### Zr2HfSe6 (C2/m): setting the volume per atom by means of the strain along [100] under uniaxial stress

Which strain along [100] under uniaxial stress brings the volume per atom of Zr2HfSe6 (C2/m) to 24.34 Å³, within 0.02 Å³, was established by successive PBE+D3(BJ) calculations with VASP. Calculations are available only at 0, +0.8, +1.6 and +2.4 %, so the search is confined to these settings.

A first run at +0.8 % produces 24.45 Å³. Because stretching a crystal usually gives it more volume, a result that is too high points to the side of the range where 0 % lies, and the run at that setting gave 24.33 Å³. With 24.33 Å³ at 0 %, the value agrees with the target of 24.34 Å³, which completes the search. An interpolation between the calculated points places an exact value of 24.34 Å³ near +0.067 %.